Crystals that contain silicon with a desired minimum direct gap

Using FLEUR MaX-R8.1 with LDA (VWN), we screen 8 crystals that contain silicon one by one for a minimum direct gap of 1.22 eV within 0.06 eV. The calculations use structures previously relaxed with PBE+D3(BJ).

Already known for all candidates is the mean atomic mass, shown below.

```
candidate,structure,mean atomic mass (u)
SiS2,Ibam,30.7
SiPbN2,P3m1,65.8
SiPbCS,R3m,69.8
MgAl2SiO6,P-3m1,20.2
SiSn3S8,P-3m1,53.4
SiS2,P4_2/nmc,30.7
SiSeS,P3m1,46.4
SiS2,I-42d,30.7
```

Among crystals that contain silicon, a higher mean atomic mass has mostly gone with a smaller minimum direct gap in earlier results, and this guides the search. First, SiPbCS is calculated: 0.42 eV. The result falls short of the target. Next is SiSn3S8, with a lower mean atomic mass of 53.4 u, which yields 1.23 eV. SiSn3S8 meets the target with 1.23 eV, after two runs.